## Which of the crystals of three elements has the longitudinal speed of sound I am after

I am searching 15 crystals of three elements for a longitudinal speed of sound of 8.5 km/s, within 0.2 km/s, calculating one candidate at a time with PET-OMAD-S in UPET. From earlier calculations I already have the volume per atom of each candidate:

| candidate | volume per atom (Å³) |
|---|---|
| ZnBeS2 (P-4m2) | 16.571 |
| LiYTe2 (R-3m) | 27.512 |
| Ti2SiC (Imm2) | 11.995 |
| MgCd3Te4 (Cm) | 34.038 |
| TaNbRh6 (P4/mmm) | 14.195 |
| Hf2GeN4 (Pm) | 14.705 |
| YInN2 (R-3m) | 13.356 |
| RuSiO4 (I4_1md) | 9.108 |
| Mg3SeS2 (Imm2) | 23.675 |
| TaNbSi (Fmmm) | 15.920 |
| HfPdSi (Pnma) | 15.774 |
| ScVO4 (Cmcm) | 12.931 |
| ZrAlC2 (P4/mmm) | 11.503 |
| ScTi3N4 (Pm-3m) | 9.653 |
| CaMgGe (half-Heusler) | 25.259 |

From what I have seen before for crystals of three elements, the longitudinal speed of sound tends to fall as the volume per atom rises. I pick candidates on that basis.

The first candidate is YInN2, and its longitudinal speed of sound comes out as 6.2 km/s. Too low. I moved to RuSiO4, whose volume per atom is smaller (9.108 Å³), and got 8.8 km/s. The last two results point, along a straight line, to a volume per atom near 9.598 Å³. I ran ScTi3N4, whose volume per atom is 9.653 Å³, and got 9.6 km/s. ScTi3N4 went the wrong way, contrary to the rule of thumb. Clearly the volume per atom is not the only factor. To bring the value down I chose Ti2SiC, whose volume per atom of 11.995 Å³ is larger. Its result is 8.6 km/s. Good enough: this crystal meets the target, and it took four runs.